### Candidates among crystals of two elements for a required effective hole mass

Which of 9 crystals of two elements has an effective hole mass of 0.436 mₑ, within 0.030 mₑ? The effective hole mass is calculated with r2SCAN+D3(BJ) in GPAW, one candidate at a time.

In the following table, the band gap known from earlier calculations is shown for each candidate.

| candidate | structure | band gap (eV) |
|---|---|---|
| TeBr | C2/m | 1.0 |
| CuCl | zinc blende | 1.0 |
| GaN | zinc blende | 2.2 |
| CuI | zinc blende | 1.7 |
| CuBr | zinc blende | 0.9 |
| PbTe | zinc blende | 0.7 |
| PbI2 | P6_3mc | 2.6 |
| GaTe | R3m | 0.6 |
| InSe | P-6m2 | 0.8 |

The choice is guided by earlier results for crystals of two elements, in which the effective hole mass is mostly larger where the band gap is larger. A first calculation is made for CuI, giving 0.479 mₑ. Too high a value calls for a smaller band gap, and TeBr, with 1.0 eV, is calculated next, yielding 1.611 mₑ. With TeBr, the distance to the target increases, so the band gap cannot be the only relevant quantity. The search is carried on. As the value lies above the target, GaTe is selected, having a smaller band gap of 0.6 eV. It gives 0.237 mₑ. By a straight line through the last two points, the target lies near a band gap of 0.7 eV. PbTe, with 0.7 eV, comes closest and gives 0.439 mₑ. This crystal is accordingly taken as the one that was looked for, and no further crystals are examined.